I need the biaxial strain in the (100) plane at which FeCoNiPt (P2/m) has a density of 12.75 g/cm³, with a tolerance of 0.03 g/cm³. To find it I ran PBEsol calculations in VASP 6.6.1 at several settings. Runs are available only at -1, 0, +1 and +2 %.

A first calculation at −1 % yields 12.94 g/cm³.

Status: the value is too high. From physics, stretching a crystal usually lowers its density. I therefore ran 0 % next, which returned 12.76 g/cm³. This meets the target: at 0 % the result is 12.76 g/cm³. The search took two runs.